Search for the biaxial strain in the (100) plane that gives TaNbO5 (P2/m) a target volume per atom

Target: a volume per atom of 18.141 Å³ for TaNbO5 (P2/m), within 0.030 Å³, reached by adjusting the biaxial strain in the (100) plane. Each run is a CHGNet 0.3.0 calculation in the chgnet package. Runs are restricted to the settings -1.5, -1, -0.5 and 0 %.

First, 0 % is tried, giving 18.343 Å³. The value so far is too high. Since stretching a crystal usually gives it more volume, -0.5 % was run next. It gave 18.157 Å³. This is close enough to the target. The search was completed in two runs.